The aim is to find, among 12 crystals of space group P-4m2 that contain oxygen, one with a formation energy of −3.125 eV/atom to within 0.100 eV/atom. Each candidate is calculated in turn with SevenNet-l3i5 in SevenNet. The table lists the volume per atom for each candidate, taken from earlier calculations.

<table>
<tr><th>candidate</th><th>volume per atom (Å³)</th></tr>
<tr><td>Ba3Sr3GaBiO2</td><td>31.375</td></tr>
<tr><td>ZrTiSi2O8</td><td>22.479</td></tr>
<tr><td>LuNbO4</td><td>11.313</td></tr>
<tr><td>Rb3K3Au2O2</td><td>32.760</td></tr>
<tr><td>Gd2O3</td><td>16.639</td></tr>
<tr><td>ZrHf2SiO8</td><td>10.830</td></tr>
<tr><td>MgZnO2</td><td>12.333</td></tr>
<tr><td>ZrHfO4</td><td>11.513</td></tr>
<tr><td>Bi2SeCl2O</td><td>23.575</td></tr>
<tr><td>Bi2TeCl2O</td><td>24.940</td></tr>
<tr><td>Bi2SCl2O</td><td>22.439</td></tr>
<tr><td>In2O3</td><td>14.721</td></tr>
</table>

For crystals of space group P-4m2 that contain oxygen, earlier results link a larger volume per atom to a higher formation energy in most cases. Candidates are picked with this in mind.

The first result, for ZrHfO4, is −3.401 eV/atom.

This is too low, so the next candidate has a larger volume per atom: In2O3, with 14.721 Å³. It gives −1.241 eV/atom.

Linear estimate from the last two results: a volume per atom of about 11.923 Å³. The nearest remaining candidate, MgZnO2 at 12.333 Å³, gives −2.023 eV/atom.

The search ends without a match. From the results so far and the rule that guided the search, the wanted crystal should have a volume per atom between 11.513 Å³ and 12.333 Å³, but none of the untried candidates lies in that range. The closest result was that of ZrHfO4, at −3.401 eV/atom.